Question: at which biaxial strain in the (010) plane does the density of In2TeSe (Fmmm) reach 5.94 g/cm³, within 0.01 g/cm³? Calculations with HSE06 in VASP 6.6.1 are used to answer it. The available settings are restricted to -2.25, -1.5, -0.75 and 0 %.

The first run, at 0 %, gives 5.83 g/cm³. −0.75 % is chosen next because the value so far is too low and stretching a crystal usually lowers its density. It gives 5.89 g/cm³.

By a linear estimate through the last two points, the target lies at about −1.38 %. The next run uses −1.5 % and yields 5.94 g/cm³. That lies within the tolerance, so no further run is needed. Total: three runs.

The following table records each run in the sequence in which it was performed.

```
strain (%)  density (g/cm³)
0                      5.83
−0.75                  5.89
−1.5                   5.94
```